Among 12 crystals of three elements, a crystal with a longitudinal speed of sound of 6.278 km/s (tolerance 0.200 km/s) is sought. Candidates are calculated one after the other with PBEsol using the unnamed plane-wave code. The mean atomic mass of each candidate is already known and is listed below.

```
candidate  structure  mean atomic mass (u)
NaLi2C3         Imm2                  12.2
PtRhRu2       I4/mmm                 125.0
In2Ni3Pd       P-6m2                  85.4
Ti7NbC4          R3m                  39.7
Mg2Ni3N         R-3m                  39.8
Ag2SnTe3      Cmc2_1                 119.5
Sc3AlO6           R3                  25.8
Ge3SnSe8          C2                  80.7
MnFeNi          P3m1                  56.5
Y6Al2O         Fm-3m                  67.0
Nb3MoN4         Pmm2                  53.8
Cu6PtRh        P-6m2                  84.9
```

Among crystals of three elements, those with a higher mean atomic mass have mostly been found to have a lower longitudinal speed of sound. The choice is guided accordingly.

The first candidate is Y6Al2O, and its longitudinal speed of sound comes out as 5.110 km/s.

Since the result is too low, a lower mean atomic mass is required. The candidate Mg2Ni3N (39.8 u) gives 6.138 km/s.

This is the crystal that was sought, and the search ends after two runs.